With PBEsol in Quantum ESPRESSO, 11 crystals that contain rhodium are calculated one at a time until a density within 0.30 g/cm³ of 12.45 g/cm³ is found.

The mean atomic mass of each candidate is already known and is listed below.

| candidate | structure | mean atomic mass (u) |
|---|---|---|
| Fe4Rh | R-3m | 65.3 |
| RhMo | WC type | 99.4 |
| RhF3 | R-3c | 40.0 |
| PtRhW6 | P4/mmm | 175.1 |
| RhRu | P4/mmm | 102.0 |
| ScRh6C2S2 | Pm | 68.2 |
| Rh3Pb2Se2 | R-3m | 125.9 |
| RhRu | C2 | 102.0 |
| Cd4AuRh | I422 | 124.9 |
| Ta2CuRh | I4/mmm | 132.1 |
| ZnRh2O4 | spinel | 47.9 |

Among crystals that contain rhodium, earlier calculations indicate that a higher mean atomic mass usually goes with a higher density, and the search is guided accordingly.

Candidate 1: PtRhW6. Result: 19.06 g/cm³.

Since the value lies above the target, RhRu (P4/mmm) is chosen for its lower mean atomic mass of 102.0 u. Its result is 12.62 g/cm³.

This crystal is therefore the one sought, and no further candidates are examined.